We determine the shear strain between [1-100] and [0001] at which MnS (NiAs type) has a mean nearest-neighbour distance of 2.5037 Å. The tolerance is 0.0020 Å. Calculations use PBE as implemented in VASP. Calculations are available only at 0, +1.12, +2.25 and +3.38 %.

We start at 0 %. This gives 2.5272 Å.

The opening run, at an extreme setting, returns too high a value. This leaves settings on one side only. With +2.25 %, the result is 2.5039 Å. This agrees with the target within the tolerance, and the search ends.